Screening of crystals that contain magnesium for a target band gap

Among 14 crystals that contain magnesium, a crystal with a band gap of 3.7 eV within 0.2 eV is sought. The candidates are calculated one after another with PBE0@PBE in GPAW 26.7.0. The calculations were carried out on structures that had already been relaxed with PBE. The table below lists the known mean atomic mass of each candidate.

```
candidate         mean atomic mass (u)
Mg3Zn4CdO8 (Pm)                     36
MgCd2Se2S (Imm2)                    73
MgGeO3 (C2/c)                       29
MgZnCdTe3 (P3m1)                    97
MgZnW2O8 (P2)                       49
Mg2PBr (R3m)                        40
MgZn2CdS4 (P3m1)                    49
MgCdTe2 (P3m1)                      98
MgZnO2 (P-1)                        30
Mg2CdO3 (Immm)                      35
Ca3MgF8 (Pm-3m)                     25
MgPbO3 (R3c)                        56
Mg5HgO6 (C2/m)                      35
MgZnF4 (P-42_1m)                    28
```

The choice of candidates was guided by earlier results for crystals that contain magnesium, according to which those with a higher mean atomic mass mostly show a smaller band gap. The first candidate is Mg2PBr, for which a band gap of 1.8 eV is obtained. The value is too low, and Ca3MgF8, having a lower mean atomic mass of 25 u, is therefore examined. It gives 9.4 eV. A straight-line estimate through the latest two results gives a mean atomic mass of about 36 u. Of the candidates not yet calculated, Mg3Zn4CdO8 lies nearest, at 36 u, and yields 3.6 eV. This crystal meets the target within the tolerance and is thus the one being looked for.